Which of the crystals that contain lead has the wanted formation energy

Our search covers 16 crystals that contain lead. The target is a formation energy of -0.4619 eV/atom with a tolerance of 0.1000 eV/atom. Each step is one calculation with PBE in VASP.

The volume per atom of each candidate has been calculated before. These results are collected below.

```
candidate	volume per atom (Å³)
KPb2 (cubic Laves)	37.0
CdRh2Ge2Pb (Cm)	18.7
GeSn2Pb (P3m1)	34.9
SnPb4S5 (R-3m)	26.7
Ba3Ti2PbO9 (Amm2)	14.1
Ge5Pb3 (Cm)	30.8
SrNb2PbO6 (I-42m)	13.5
Si5Pb3 (Pmm2)	27.9
ZnPb (R-3m)	25.1
BaTi2PbO6 (Fm-3m)	12.8
Mo6PbS8 (R-3)	19.2
SnPbCl4 (Pmn2_1)	28.5
GaPb6Bi (R-3m)	30.8
Sn2Pb2Te2SeS (Pm)	31.0
NbPb2BiO6 (Amm2)	18.1
HgPbO3 (R32)	15.3
```

In earlier results for crystals that contain lead, crystals with a larger volume per atom mostly show a higher formation energy. The choice of candidate follows this trend.

1. The first candidate is Mo6PbS8, which gives -0.6827 eV/atom.
2. We are below the target, so the next crystal should have a larger volume per atom. SnPb4S5 fits, with 26.7 Å³, and gives -0.5144 eV/atom.

We are now within the tolerance, so this is the crystal the search was meant to find.